Question: at which pressure does the mean nearest-neighbour distance of MgCu2SnS4 (P-3m1) reach 2.222 Å, within 0.002 Å? Answered with AM05 calculations in VASP. The available settings are 0, 2, 4 and 6 GPa, and no runs can be made at other values.

The first run, at 4 GPa, gives 2.192 Å. The last result is too low, and pressure usually brings the atoms closer together. The next run therefore uses 2 GPa and gives 2.206 Å. The last two points put the target near -0.3 GPa on a straight line. Run at 0 GPa, the nearest available, gives 2.222 Å. The search ends at 0 GPa. Value 2.222 Å, target 2.222 Å, three runs in total.